To find the crystal among 11 crystals that contain magnesium whose band gap is 4.0 eV, within 0.1 eV, the candidates were calculated one by one with FLEUR at the PBE level. Before these calculations, the structures of the crystals had been relaxed with a different method, PBEsol.

The following table gives the mean atomic mass of each candidate, which was known before the search.

| candidate | structure | mean atomic mass (u) |
|---|---|---|
| MgZrAlRu | F-43m | 60.9 |
| Mg6As3P | R-3m | 40.2 |
| Mg4H7F | Amm2 | 10.3 |
| LaMg2SbO6 | R-3 | 40.5 |
| MgPbSe2 | R-3m | 97.4 |
| MgZn2CdTe4 | P3m1 | 97.2 |
| NaMgPt4 | P-6 | 137.9 |
| Mg3Zn2O5 | Immm | 28.4 |
| Mg2ZnO3 | Immm | 27.0 |
| MgHgS2 | P-4m2 | 72.3 |
| MgHg4Se5 | I-4m2 | 122.2 |

Previous results for crystals that contain magnesium reveal a tendency for a higher mean atomic mass to accompany a smaller band gap, and the candidates were chosen with this in mind.

The search begins with MgHgS2, for which the calculation gives 1.2 eV.

Since the result is too low, I chose a crystal with a lower mean atomic mass next, namely Mg4H7F (10.3 u), and it gives 4.0 eV.

This meets the target of 4.0 eV within the tolerance, so the search ends with this crystal after two runs.